The task is to find which of 11 crystals of three elements has an effective electron mass of 0.278 mₑ, within 0.010 mₑ. The effective electron mass is calculated for one candidate at a time with PW91 in FLEUR. A prior relaxation with r2SCAN provided the crystal structures for these calculations.

Values of the minimum direct gap, known from earlier calculations, are available for every candidate:

```
candidate         structure  minimum direct gap (eV)
Sc5In2N7               C2/m                    0.916
MgZrO3     cubic perovskite                    1.136
BaClF                P4/nmm                    5.436
PbZrO3     cubic perovskite                    2.460
SrClF                P4/nmm                    5.931
Pb3SeS2              I4/mmm                    0.382
SrZrO3     cubic perovskite                    3.656
PbClF                P4/nmm                    3.442
CaZrO3     cubic perovskite                    3.651
GeClF                P4/nmm                    2.826
CsPbBr3    cubic perovskite                    1.675
```

Among crystals of three elements, a larger minimum direct gap mostly goes with a larger effective electron mass, according to earlier results. This guides the choice of candidates. The search starts with Pb3SeS2, which gives 0.143 mₑ. The result lies below the target. Next is CsPbBr3, whose minimum direct gap of 1.675 eV is larger, and the calculation gives 0.213 mₑ. The last two results define a straight line that meets the target at a minimum direct gap of about 2.876 eV. The nearest remaining candidate, GeClF at 2.826 eV, yields 0.499 mₑ. Linear estimate from the last two results: a minimum direct gap of about 1.937 eV. Nearest candidate left: PbZrO3, with 2.460 eV, giving 0.277 mₑ. The result is close enough to the target, and the search stops at this crystal.